### Searching crystals that contain oxygen for a wanted transverse speed of sound

We search 12 crystals that contain oxygen for a transverse speed of sound of 4.16 km/s, within 0.06 km/s. Each candidate needs its own calculation. These use SevenNet-0 in SevenNet. The volume per atom of each candidate was calculated earlier. The next table gives these values.

```
candidate,volume per atom (Å³)
Li7AgO4 (Cm),9.677
Mg2Sb2O7 (C2/m),14.271
Hf2NbGeO8 (C2/m),10.880
TiTaPb2O6 (Fm-3m),13.180
Ni3SO6 (R3),9.292
Ca3Ta4SnO14 (R-3m),13.494
ZrGe2O6 (P-31m),10.818
HfNbO4 (Cmmm),12.592
MgGeSnO5 (Amm2),12.323
MgGeO3 (Pnma),9.569
GdY3Ga4O12 (Pm),11.466
GdGa3O6 (C2/m),12.945
```

We know something about crystals that contain oxygen from earlier results. When their volume per atom rises, their transverse speed of sound mostly falls. So a candidate with a larger volume per atom likely has a lower transverse speed of sound.

The first candidate is MgGeO3. Its transverse speed of sound comes out as 4.47 km/s.

This is too high. So we pick a crystal with a larger volume per atom: ZrGe2O6, with 10.818 Å³. It gives 4.20 km/s.

This crystal meets the tolerance. The search ends after two runs.